**The formation energy of crystals that contain nitrogen and a search for a target value**

Which of 14 crystals that contain nitrogen has a formation energy of -0.408 eV/atom, within 0.050 eV/atom? We calculate the formation energy with PBEsol in GPAW, one candidate at a time.

Here is the mean nearest-neighbour distance of each candidate, as found in earlier calculations.

```
candidate           mean nearest-neighbour distance (Å)
Al3B3Sb2PN3 (P31m)                                1.821
Lu3InN (Pm-3m)                                    2.501
Ti2CN (Cmmm)                                      2.116
TaWN (P3m1)                                       2.129
ZrNb2CN2 (I4/mmm)                                 2.196
RbN2 (I4/mmm)                                     1.720
AlIn2AsN2 (I-4m2)                                 2.149
Sn2CN4 (Aea2)                                     1.675
Si2Ge3SnN8 (C2)                                   1.787
TaMoN2 (P3m1)                                     1.956
Y3AlN4 (P-43m)                                    2.078
YScN2 (C2)                                        2.273
GaAlN2 (Cm)                                       1.912
Al2InAs2N (I-4m2)                                 2.255
```

We can lean on earlier results for crystals that contain nitrogen. In those, crystals with a larger mean nearest-neighbour distance mostly had a lower formation energy. The choice follows this trend.

Our first calculation is for TaWN. It gives -0.460 eV/atom.

The result is too low. We move to a smaller mean nearest-neighbour distance and take Ti2CN (2.116 Å). It gives -1.443 eV/atom.

This is further from the target than before, even though Ti2CN was chosen by the rule of thumb. Clearly the mean nearest-neighbour distance is not the only thing that matters. We keep going. We are below the target. So we look for a smaller mean nearest-neighbour distance. RbN2, at 1.720 Å, gives -0.183 eV/atom.

The linear estimate from the last two results is a mean nearest-neighbour distance of about 1.791 Å. Si2Ge3SnN8, at 1.787 Å, is the nearest one left. Its result is -0.355 eV/atom.

From the last two results, a straight line points to a mean nearest-neighbour distance of roughly 1.808 Å. We take Al3B3Sb2PN3, with 1.821 Å, as the closest. It gives -0.411 eV/atom.

The search is over after five runs: this crystal is the one we were looking for.